The task is to find the strain along [001] under uniaxial stress at which Ba3SrO4 (Pm-3m) has a volume per atom of 20.87 Å³, within 0.03 Å³, using MACE-MPA-0 calculations in MACE 0.3.16. Not every setting is open to calculation. Runs can be carried out at 0, +1.5, +3 and +4.5 % only.

A first calculation is made at +1.5 %. It returns 21.03 Å³.

It is well established that stretching a crystal usually gives it more volume. Given that the current value is too high, 0 % is the natural next choice, and it yields 20.87 Å³.

That is within the tolerance, so the search ends after two runs.